At which pressure does the minimum direct gap of MgSiAs2 (I-42d) reach 1.438 eV, within 0.004 eV? I answer this question with calculations using r2SCAN in the unnamed code. The available data are limited to the settings 0, 0.5, 1 and 2 GPa.

A first calculation at 0.5 GPa yields 1.505 eV. This is too high. Since one run does not tell me in which direction to move, I made a second run at 1 GPa, which gives 1.484 eV. Drawing a straight line through the two most recent points, I expect the target at about 2.10 GPa. The nearest setting I can use is 2 GPa, giving 1.439 eV. This meets the target of 1.438 eV within the tolerance, which concludes the search.